# Searching crystals that contain boron for a target mean nearest-neighbour distance

Which of 10 crystals that contain boron has a mean nearest-neighbour distance of 1.7334 Å, within 0.0100 Å? Candidates are calculated one at a time with RPBE+D3 in GPAW.

The mean atomic mass of each candidate is already known and is listed below.

```
candidate      structure  mean atomic mass (u)
B4SbN3             P-6m2                 25.88
LaB6               Pm-3m                 29.11
BP           zinc blende                 20.89
B6P                 R-3m                 13.69
AlGa2BAs2N2         P3m1                 44.39
B4PN3              P-6m2                 14.53
BP                  R-3m                 20.89
BAs          zinc blende                 42.87
BaB6               Pm-3m                 28.88
B4AsN3             P-6m2                 20.02
```

Within crystals that contain boron, earlier results mostly pair a higher mean atomic mass with a larger mean nearest-neighbour distance. The selection follows this. For B4PN3, the first candidate, the calculated mean nearest-neighbour distance is 1.5798 Å. With the value too low, B4SbN3 comes next for its higher mean atomic mass of 25.88 u, and it gives 1.7311 Å. This is the crystal we were looking for, so the search stops here.